Target: an in-plane stress of 15.025 GPa for WMo3C4 (P6_3/mmc), within 2.000 GPa, set by biaxial strain in the (0001) plane. Runs use r2SCAN in VASP 6.6.1. The accessible settings are limited to -2.4, -1.2, +1.2 and +2.4 %.

At −1.2 %, the first result is −8.549 GPa.

With the value too low and given that more stretching needs more tensile stress, the next run uses +1.2 %. It gives 7.739 GPa.

A linear estimate from the last two runs puts the target near +2.3 %. The closest setting available is +2.4 %, which gives 14.690 GPa.

The target of 15.025 GPa is met at +2.4 % with 14.690 GPa, after three runs.